Which of the crystals that contain lutetium has the wanted density

This record follows a search through 13 crystals that contain lutetium for a density of 11.229 g/cm³, within 0.200 g/cm³. Each candidate is calculated in turn with MACE-MPA-0, using MACE 0.3.16.

The table below gives the mean atomic mass of every candidate, which is known beforehand.

| candidate | mean atomic mass (u) |
|---|---|
| Ba2LuTaO6 (P4/mmm) | 73 |
| Lu2ZnO4 (I4/mmm) | 68 |
| La6LuYO12 (R-3) | 64 |
| NaLu2CuO4 (I-4m2) | 63 |
| LuYSc2O6 (Pm) | 45 |
| LuAlFeO4 (R3m) | 46 |
| LaLuYScO6 (R3) | 54 |
| LuNiBi (half-Heusler) | 148 |
| LuPO4 (P2_1/c) | 45 |
| LuAl6GaO12 (R3) | 30 |
| Lu3TaO7 (C222_1) | 74 |
| LaLuO3 (cubic perovskite) | 72 |
| La3Lu (Imm2) | 148 |

For crystals that contain lutetium, earlier results suggest that a higher mean atomic mass usually comes with a higher density, and the search follows this.

The first candidate is NaLu2CuO4, whose density comes out at 8.067 g/cm³. The value lies below the target. The next candidate, LuNiBi, has a higher mean atomic mass of 148 u and yields 11.195 g/cm³. The search therefore ends with this crystal.